Choice of biaxial strain in the (001) plane for a target volume per atom in Pt3Rh (Cu3Au type)

At what biaxial strain in the (001) plane does Pt3Rh (Cu3Au type) have a volume per atom of 15.23 Å³, to within 0.03 Å³? I find out with calculations in VASP 6.6.1, using r2SCAN-L. Only the settings -1.2, 0, +1.2 and +2.4 % are open to calculation.

At -1.2 % the result is 15.14 Å³.
With the value too low at this point, I use the fact that stretching a crystal usually gives it more volume. Accordingly I run +1.2 % next, which gives 15.41 Å³.
A straight line through the last two runs reaches the target at about -0.4 %. The nearest setting available is 0 %, which gives 15.28 Å³.
No available setting meets the target. The neighbouring settings -1.2 % and 0 % give results on either side of 15.23 Å³, and neither is close enough. I report 0 % as the closest, with 15.28 Å³, and estimate by linear interpolation that the target would be reached at about -0.4 %.